The aim was to find the pressure at which the mean nearest-neighbour distance of LaFeO3 (cubic perovskite) came to 2.0806 Å, within 0.0010 Å. The runs used PBE in GPAW 26.7.0. Only a fixed set of settings was available for the simulations: 0, 2, 4 and 6 GPa.

The initial run was made at 0 GPa and gave 2.1007 Å. With the current value too high, the search drew on a basic fact: pressure usually brings the atoms closer together. Following it, the next run was made at 2 GPa and gave 2.0925 Å.

Fitting a straight line to the last two runs gave an estimate of about 4.9 GPa. The closest available setting was 4 GPa, and it yielded 2.0808 Å. That was close enough to 2.0806 Å, and the search ended after three runs.

The table that follows records all the runs in the order they took place.

```
pressure (GPa)  mean nearest-neighbour distance (Å)
0                                            2.1007
2                                            2.0925
4                                            2.0808
```